Choosing the share of Ge replaced by Si for a set band gap in ZnGeN2 (Pna2_1)

This search looks for the share of Ge replaced by Si that gives ZnGeN2 (Pna2_1) a band gap of 3.1 eV ± 0.1 eV. The runs are made with PBEsol in GPAW. Results can be obtained at 0, 25, 50, 75 and 100 % only.

The first run is at 100 % and gives 3.4 eV. At the extreme setting of the first run, the value is too high. This leaves settings on one side only. The search moves to 50 %. It gives 2.7 eV. A linear estimate from the last two runs puts the target at about 79 %. The closest setting on offer is 75 %. It gives 3.1 eV. This is within the tolerance. The search ends.